Among 11 crystals that contain titanium, we want the one whose density of states near the Fermi level lies within 0.1 states/eV per atom of 1.3 states/eV per atom. We calculate the density of states near the Fermi level for one candidate at a time with PBE, using FLEUR MaX-R8.1. The structures used here were first relaxed with PBEsol. The tabulated values were then calculated on those fixed structures. The table below gives the known mean atomic mass of each candidate.

```
candidate   structure  mean atomic mass (u)
TiW              Cmmm                 115.9
TiGe2            Fddd                  64.4
Hf2TiNbSi4       Pmmm                  76.3
Ti2NbAl3        P-3m1                  44.9
Ti2InC       P6_3/mmc                  55.6
TiPdSi         P4/nmm                  60.8
Ti2W           I4/mmm                  93.2
Ti2WCN2          P3m1                  53.3
Ti2NiCN2         P3m1                  32.4
TiNiSi4          R-3m                  36.5
TiMo7           Im-3m                  89.9
```

For crystals that contain titanium, previous results indicate that the density of states near the Fermi level mostly rises with the mean atomic mass: a higher mean atomic mass tends to mean a higher density of states near the Fermi level. The choice of candidate follows this trend.

First up is TiMo7, with a calculated density of states near the Fermi level of 0.5 states/eV per atom. Too low. We move to a crystal with a higher mean atomic mass, namely TiW (115.9 u), which gives 1.3 states/eV per atom. That meets the requirement, and this crystal is the one the search was after. The search took two runs.